We search among 12 films with (100) faces for a crystal with an ionisation energy of 8.96 eV, within 0.20 eV. We calculate the ionisation energy for one candidate at a time with LDA in Quantum ESPRESSO 7.5.

The table below gives the mean nearest-neighbour distance of every candidate from earlier calculations.

| candidate | crystal structure | film | mean nearest-neighbour distance (Å) |
|---|---|---|---|
| SiO2(100) | P4_12_12 | 4.9 Å | 1.62 |
| Pb5SeS4(100) | I4/mmm | 8.3 Å | 2.73 |
| BaZrGe2(100) | Pmn2_1 | 3.9 Å | 2.71 |
| TiO2(100) | C2/m | 17.3 Å | 1.83 |
| Zr2Hf3O10(100) | – | 9 Å, Zr at the surface | 2.05 |
| ZnHgF4(100) | Cmmm | 7.0 Å | 2.06 |
| HfTiO4(100) | P-42_1m | 4.7 Å | 1.84 |
| Al2O3(100) | C2/m | 17.0 Å | 1.78 |
| GaAlP2(100) | P-4m2 | 5.8 Å | 2.32 |
| Sr2MgWO6(100) | I4/m | 11.0 Å | 1.99 |
| Ga3AsP2(100) | I-4m2 | 5.8 Å | 2.34 |
| Sr2HfTiO6(100) | I4/m | 8.3 Å | 2.02 |

The choice of candidates follows a trend seen in earlier results for films with (100) faces. In these, a larger mean nearest-neighbour distance usually comes with a lower ionisation energy.

Our first calculation, for TiO2(100), gives 7.81 eV.

The result lies below the target, which points to SiO2(100) with its smaller mean nearest-neighbour distance of 1.62 Å. It yields 8.85 eV.

We reach the target with SiO2(100), at 8.85 eV, after two runs in total.